Our task is to find the pressure at which Ni3Si (Cu3Au type) has a lattice parameter a of 3.495 Å, within 0.003 Å. We shall do this by running CHGNet 0.3.0 calculations in the chgnet package. We are limited to a fixed set of settings here, namely 0, 2.5, 5 and 10 GPa, so no other values can be chosen.

The first run, at 5 GPa, gives 3.471 Å. So far the value is too low. Since pressure usually shortens the lattice parameters, the next setting to try is 0 GPa, which gives 3.496 Å. This is within the tolerance, so we can stop. At 0 GPa we have 3.496 Å, after two runs in total. For the record, interpolation between the runs puts exactly 3.495 Å at about 0.20 GPa.